**What biaxial strain in the (0001) plane gives GaAgO2 (P6_3/mmc) the wanted density**

Question: at which biaxial strain in the (0001) plane does the density of GaAgO2 (P6_3/mmc) reach 7.383 g/cm³, within 0.020 g/cm³? I answer it with PBE calculations in VASP 6.6.1. Runs are possible at -3.6, -2.4, -1.2 and 0 % only, so I have to work with those points.

I start at 0 %, which gives 6.951 g/cm³. Stretching a crystal usually lowers its density. With the current value too low, that points me to -2.4 %, and the run there gives 7.235 g/cm³. From a straight line through the last two runs the target should lie at about -3.7 %. At -3.6 %, the closest I can use, I get 7.385 g/cm³. The result matches the target of 7.383 g/cm³ closely enough, so I end the search.